**Finding a target shear modulus among crystals that contain mercury**

Among 14 crystals that contain mercury, we look for a shear modulus of 15 GPa, to within 1 GPa, running SevenNet-0+D3(BJ) in SevenNet 0.13.0 for one candidate after another.

Each candidate's volume per atom, known from earlier calculations, is shown in the table.

| candidate | structure | volume per atom (Å³) |
|---|---|---|
| HgSe | zinc blende | 29.59 |
| Hg3PBrO4 | P2_13 | 16.89 |
| CdHgTeS | P3m1 | 30.24 |
| Cd2HgF6 | C2/m | 13.82 |
| Zn2HgO3 | R3 | 13.88 |
| HgS | zinc blende | 26.02 |
| HgCdTe2 | Cm | 35.03 |
| CdHg5Se3S3 | Pm | 27.64 |
| CdHg4S5 | I-4m2 | 25.90 |
| Cd2HgF6 | C2/c | 13.82 |
| Zn5Hg2Te6S | R3m | 28.65 |
| MgHgTe2 | P3m1 | 34.09 |
| In2HgS4 | I-4 | 25.49 |
| ZnHg2Se3 | C2 | 24.62 |

Among crystals that contain mercury, earlier results show that a larger volume per atom mostly goes with a lower shear modulus, and the choice follows this. A first calculation, for MgHgTe2, returns 9 GPa. Since the result falls short of the target, In2HgS4 follows, with a smaller volume per atom of 25.49 Å³, and yields 13 GPa. Too low. Turning to a smaller volume per atom, the next candidate is Hg3PBrO4 (16.89 Å³), which gives 6 GPa. Against expectation, Hg3PBrO4 lands further from the target. Clearly volume per atom alone does not decide, and the search continues. Since the result falls short of the target, Cd2HgF6 (C2/m) follows, with a smaller volume per atom of 13.82 Å³, and yields 15 GPa. The search ends here, after four runs: this crystal meets the target, 15 GPa.